### Screening crystals of four elements for a target net spin moment per atom

Using r2SCAN+D3(BJ)-ATM in the unnamed code, we calculate the net spin moment per atom of 8 crystals of four elements one by one until we find a net spin moment per atom of 0.061 μB within 0.009 μB.

Previous calculations have already given the volume per atom of all candidates, summarised below.

| candidate | volume per atom (Å³) |
|---|---|
| Sr2CaRu3O9 (P4/mmm) | 12.003 |
| Ba2LaRuO6 (P-1) | 15.586 |
| VW3Se2S6 (P3m1) | 18.695 |
| VWSeS3 (P3m1) | 18.503 |
| ReMo3Se3S5 (P3m1) | 19.139 |
| HfTiV2O8 (Imm2) | 10.637 |
| In2CuSnO6 (P-6m2) | 12.410 |
| ReW3Se3S5 (P3m1) | 19.186 |

Previous results for crystals of four elements indicate that the net spin moment per atom is mostly smaller when the volume per atom is larger. That helps us choose among the candidates. Starting with Sr2CaRu3O9, we find a net spin moment per atom of 0.416 μB. The value exceeds the target. Next is ReW3Se3S5, with a larger volume per atom, namely 19.186 Å³. The calculation gives 0.064 μB. This crystal matches the target of 0.061 μB, and the search ends after two runs.